Using VASP with PBEsol, we vary the share of O replaced by Te for SrO (rock salt) until its maximum zone-centre vibration frequency comes to 126.89 cm⁻¹, within 9.00 cm⁻¹. Runs are possible only at 0, 25, 50, 75 and 100 %, so the answer is limited to these settings.

The search begins at 75 %, which gives 166.28 cm⁻¹. Too high, but a single run does not tell us the direction. At 100 % the result is 128.04 cm⁻¹. That meets the target of 126.89 cm⁻¹ within the tolerance. The search ends after two runs.